# Searching crystals that contain sodium for a given minimum direct gap

The runs below search 15 crystals that contain sodium for one whose minimum direct gap is 3.67 eV, allowing 0.20 eV either way. Each run covers one candidate and uses PBEsol in Quantum ESPRESSO 7.5. The following table collects the formation energy of the candidates, as found in earlier calculations.

```
candidate	formation energy (eV/atom)
Na2GaH4ClO4 (P4/nmm)	-1.5032
KNaNb2O6 (R3)	-2.5889
K2NaAs (P6_3/mmc)	-0.3701
CsRbNaYCl6 (F-43m)	-2.1909
NaLiS2 (P6_3/mmc)	-0.9072
NaLiMg2F6 (Amm2)	-3.2155
NaLaO2 (R-3m)	-2.6752
Na2O (rutile)	-1.1748
Na2InH4ClO4 (P4/nmm)	-1.3915
NaSrP (half-Heusler)	-0.7965
Na3NbO8 (I-42m)	-1.3878
NaTiCuN2 (P-4m2)	-0.6563
Na2ScAuF6 (Fm-3m)	-2.5086
NaSrP (P4/nmm)	-0.6308
Na2NbSbO6 (P4/mmm)	-2.0443
```

Within crystals that contain sodium, previous results show an opposite trend between the two properties: as the formation energy increases, the minimum direct gap mostly decreases. The next candidate is chosen with this in mind.

NaSrP (P4/nmm) is calculated first, with a result of 0.30 eV. Too low, so the next choice is CsRbNaYCl6, whose formation energy is lower (-2.1909 eV/atom). The result is 5.06 eV. A linear estimate from the last two results places the target near a formation energy of -1.7353 eV/atom. The closest remaining candidate is Na2GaH4ClO4, at -1.5032 eV/atom. It gives 4.12 eV. Drawing a straight line through the last two points gives a formation energy of roughly -1.1740 eV/atom for the target, and the nearest remaining candidate, Na2O (-1.1748 eV/atom), yields 1.04 eV. By a linear estimate from the last two results, the target corresponds to a formation energy near -1.4552 eV/atom. The closest remaining candidate is Na2InH4ClO4 (-1.3915 eV/atom), which yields 3.41 eV. This search did not find a matching crystal in five runs. Its results, read together with the search rule, place the wanted formation energy between -1.5032 eV/atom and -1.3915 eV/atom. No untried candidate has a formation energy within those bounds. The closest value obtained was 3.41 eV, for Na2InH4ClO4.